Which of the crystals that contain bromine has the wanted band gap?

We search 12 crystals that contain bromine for a band gap of 1.04 eV, within 0.10 eV, calculating one candidate after another with optB88-vdW as implemented in CP2K 2026.2. Earlier calculations give the mean nearest-neighbour distance of each candidate, as listed below.

```
candidate,mean nearest-neighbour distance (Å)
Ti2BrN2Cl (Pmm2),2.18
LiBr (rock salt),2.74
RhSBr (Pmmn),2.43
Cs2SeBrF6 (Fm-3m),2.33
CdIBr (P3m1),2.91
K2PdBr3Cl (Amm2),2.66
AlPd3Pb2Br2 (Imm2),2.72
Ge3I4Br2 (P-3m1),3.01
CsRbIBr (P4/mmm),3.64
Ti3Br4Cl2F6 (C2/m),2.11
Pt2BrN (P-4m2),2.20
HfTiBrN2Cl (Pm),2.22
```

The choice is guided by earlier results for crystals that contain bromine: those whose mean nearest-neighbour distance is larger mostly have a band gap that is larger.

First up is K2PdBr3Cl, which gives 0.91 eV. Too low, so a larger mean nearest-neighbour distance is called for. The next choice is AlPd3Pb2Br2, at 2.72 Å, and it yields 0.00 eV. Contrary to expectation, AlPd3Pb2Br2 takes us further from the target. The mean nearest-neighbour distance is evidently not the whole story, and the search continues. Since the result is below the target, the next candidate should have a larger mean nearest-neighbour distance. We pick Ge3I4Br2 (3.01 Å), which gives 1.02 eV. This crystal fits the target of 1.04 eV, which ends the search.